We have 12 crystals that contain magnesium to choose from. We want one with an effective electron mass of 1.143 mₑ, give or take 0.010 mₑ. Each candidate is calculated in turn with PBE+D4 in CP2K. From earlier calculations, each candidate has a known band gap. The table collects them.

| candidate | band gap (eV) |
|---|---|
| Mg3CdSe2S2 (Cm) | 2.23 |
| MgCdS2 (R-3m) | 1.40 |
| MgZn2Se2S (I-4m2) | 1.80 |
| MgZn2CdO4 (Amm2) | 0.72 |
| Mg2PCl (P-6m2) | 0.86 |
| Mg4ZnCd3Te8 (R3m) | 1.17 |
| MgZn2O3 (I-4m2) | 1.36 |
| MgZn2Se3 (I-4m2) | 1.59 |
| MgZnH4O4 (P2/m) | 2.94 |
| Mg5ZnO6 (Cmmm) | 2.50 |
| MgCO3 (R-3c) | 4.96 |
| Mg4Zn3CdTe8 (R3m) | 1.18 |

Earlier results for crystals that contain magnesium link the two properties: a larger band gap mostly comes with a larger effective electron mass. This holds for crystals that contain magnesium, and we use it to guide the choice.

Our first calculation is for Mg4Zn3CdTe8. It gives 0.096 mₑ. That is too low. So next we pick a crystal with a larger band gap: MgCO3, at 4.96 eV. It gives 1.147 mₑ. So the search ends here, after two runs. This is the crystal we wanted.